For MgGeBiP (R3m), the question is which pressure yields a volume per atom of 25.077 Å³, within 0.200 Å³. The answer is sought through revPBE calculations performed with SIESTA. Only the settings 0, 2, 4 and 8 GPa are accessible to the calculations.

The run at 0 GPa returns 27.633 Å³.

At this stage the result is too high. It is known that pressure lowers the volume per atom. The search therefore moves to 4 GPa, where the value is 25.100 Å³.

With 25.100 Å³ at 4 GPa, the requirement is satisfied. In all, two runs were made.